To find which of 10 crystals that contain antimony reaches a band gap of 0.908 eV (within 0.030 eV), I ran PBE+D2 in Quantum ESPRESSO 7.5 on one candidate after another. The crystal structures come from a prior PBE relaxation.

The mean atomic mass is already known for every candidate, as listed below.

| candidate | structure | mean atomic mass (u) |
|---|---|---|
| Ga4In2Sb3As3 | P3m1 | 91.55 |
| B3SbAs2 | Cm | 50.67 |
| Al4Sb3As | Amm2 | 68.52 |
| In5Sb2As3 | Cm | 104.24 |
| Al2GaIn4Sb7 | R3m | 102.52 |
| Al3SbAsP | P3m1 | 51.43 |
| Al2Ga3Sb2As3 | I-4m2 | 73.14 |
| In4SbP3 | Amm2 | 84.25 |
| B3SbAs2 | Imm2 | 50.67 |
| In2SbP | Pmn2_1 | 95.59 |

I chose the next candidate using a trend from earlier results: for crystals that contain antimony, a higher mean atomic mass mostly means a smaller band gap. The first candidate is In4SbP3, and its band gap comes out as 0.000 eV. The value is too low, so B3SbAs2 (Cm) is tried next for its lower mean atomic mass of 50.67 u. It gives 0.904 eV. This is the one, and the search ends here.